We want the biaxial strain in the (001) plane at which NiRuSiGe (Pm) has a mean nearest-neighbour distance of 2.370 Å. A deviation of up to 0.001 Å is acceptable. The calculations use PBE in the unnamed code. Runs are available only at -3, -2, -1 and 0 %.

At 0 %, the first run yields 2.377 Å. At this point the value is too high. A known fact helps here: stretching a crystal usually moves its atoms apart. It points the search toward -2 %. The value for -2 % is 2.364 Å. Fitting a straight line to the last two runs gives about -1.1 %. So the next run is at -1 %. It gives 2.370 Å. This meets the target within the tolerance. The search took three runs.